This experiment searches 9 sheets that contain antimony for an ionisation energy of 5.186 eV, allowing 0.020 eV either way. Each candidate is calculated separately with LDA, using PySCF 2.15.1. The structures used here had been relaxed beforehand with a different method, PBE+D3(BJ). Before the search starts, the band gap of the candidates is already available from earlier calculations. The values are collected here.

```
candidate,form,band gap (eV)
BiSb3Te2Se4,single layer,0.802
Bi2Sb2Te5Se,2 layers,0.426
Bi3SbTe6,3 layers,0.376
BiSbSe3,2 layers,0.340
BiSbTeSe2,single layer,0.821
BiSbTe3,single layer,0.779
BiSbTe2Se,single layer,0.729
BiSb3Te4Se2,2 layers,0.408
BiSb3Te6,single layer,0.778
```

The choice of candidates is guided by a trend seen in earlier results for sheets that contain antimony: where the band gap is larger, the ionisation energy is mostly higher as well. We start with BiSb3Te6. Its ionisation energy comes out as 5.285 eV. The value is too high. We move to a smaller band gap and take BiSbTe2Se (0.729 eV), which gives 5.370 eV. The rule of thumb fails for BiSbTe2Se, whose result moved away from the target. The band gap is not all that counts, and further candidates are tried. Because the last result exceeds the target, Bi2Sb2Te5Se is taken next for its smaller band gap of 0.426 eV. Its result is 5.174 eV. The result matches the target of 5.186 eV within the tolerance, and this crystal is the one sought. The search ends after three runs.